## Biaxial strain in the (100) plane needed for the target minimum direct gap of TiO2 (Pbca)

We look for the biaxial strain in the (100) plane at which TiO2 (Pbca) has a minimum direct gap of 2.236 eV, within 0.010 eV. All runs use PBEsol in VASP. The crystal structures were relaxed beforehand with PBE. At present, runs can be done only at -1.5, 0, +1.5 and +3 %.

Starting at 0 % gives 2.312 eV. Too high. One point gives no direction, so the second run is at +3 %, giving 2.525 eV.

A linear estimate from the last two runs puts the target near -1.1 %. We run at -1.5 %, the closest available setting, and get 2.240 eV. The result meets the target of 2.236 eV within tolerance, and the search is complete.

Each run from this report appears below in the sequence in which it was made.

\begin{tabular}{lr}
\hline
strain (\%) & minimum direct gap (eV) \\
\hline
0 & 2.312 \\
3 & 2.525 \\
-1.5 & 2.240 \\
\hline
\end{tabular}